This section finds the share of Mn replaced by Hf at which Ta3Mn3Sb2 (Pmm2) has a lattice parameter c of 5.20 Å, within 0.02 Å. The runs use SevenNet-l3i5 in SevenNet 0.13.0. Values can be obtained at 0, 33.3, 66.7 and 100 %, but not in between.

A first run is made at 66.7 %. The result is 5.44 Å. This is too high. One run does not show which way to go. So a second run is made at 33.3 %. It gives 5.19 Å. This lies close enough to the target of 5.20 Å. The search stops after two runs. By interpolation between the runs, 5.20 Å itself would lie at about 34.6 %.